At which share of Al replaced by Ga does TiAl3O6 (R3) reach a lattice parameter c of 13.61 Å, within 0.02 Å? We answer this with SevenNet-l3i5 calculations in SevenNet. Runs can only be done at 0, 33.3, 66.7 and 100 %.

Starting at 33.3 %, the calculation yields 13.43 Å.

Since the result falls short and a single run cannot show the direction, we probe 0 %. The result is 13.30 Å.

Next, a linear estimate: about 79 %. The nearest available setting is 66.7 %, and it gives 13.61 Å.

The target of 13.61 Å is thus met within the tolerance after three runs.